### Selecting from crystals of three elements by volume per atom

Among 11 crystals of three elements, we look for one with a volume per atom of 10.29 Å³ within 0.60 Å³. LDA calculations in GPAW 26.7.0 handle one candidate after the other.

The mean atomic mass is available in advance for every candidate and appears in the table below.

| candidate | mean atomic mass (u) |
|---|---|
| V2CO (R-3m) | 32.47 |
| MgBe2As2 (P-3m1) | 38.43 |
| Ga2HgSe4 (I-4) | 93.70 |
| RbLuS2 (R-3m) | 81.14 |
| MnFe2Co (P4/mmm) | 56.39 |
| WMoTe4 (P-6m2) | 131.70 |
| VBeFe2 (Heusler) | 42.91 |
| NbV3C4 (Pm-3m) | 36.72 |
| SiGeS4 (I-4) | 38.16 |
| MgNiSb (half-Heusler) | 68.25 |
| Hf2InAg (P4mm) | 144.92 |

Earlier results for crystals of three elements show that those with a higher mean atomic mass mostly have a larger volume per atom. This guides the choice among the candidates. The first candidate is Ga2HgSe4, with a volume per atom of 24.46 Å³. Since the value is too high, we move to a lower mean atomic mass and calculate NbV3C4 (36.72 u), which yields 9.21 Å³. A straight line through the last two results puts the target at a mean atomic mass of about 40.76 u. Among the remaining candidates, VBeFe2 comes nearest (42.91 u), and it gives 9.74 Å³. This is the crystal the search looks for, so the search stops.